Task: find the pressure at which the volume per atom of Li2AgSn (F-43m) reaches 15.12 Å³, within 0.20 Å³. Calculations with PET-MAD-S 1.6 in UPET. Runs are available only at 0, 5, 10 and 20 GPa.

At 0 GPa: 17.47 Å³. 5 GPa was chosen next because pressure lowers the volume per atom and the value so far is too high. It gives 16.05 Å³. A line through the last two results gives about 8.3 GPa. Nearest setting is 10 GPa, result 15.09 Å³. The result is close enough to 15.12 Å³. Search ends.